The volume per atom of LiO (P6_3/mmc) should come to 12.2 Å³, within 0.2 Å³. I searched for the share of Li replaced by Na that does this, using SevenNet-l3i5 in SevenNet. Keep in mind that the settings are limited to 0, 50, 87.5 and 100 %.

The starting point was 50 %, which gave 11.7 Å³. That is too low. One run doesn't tell which way to go, so I ran a second one at 0 %. It gave 8.4 Å³. The value moved away from the target, so I turned around. A run at 100 % gave 12.9 Å³. A linear estimate from the last two runs puts the target near 84 %. I used 87.5 %, the closest setting available. The result was 12.3 Å³. So 87.5 % does it, with 12.3 Å³. In total I needed four runs.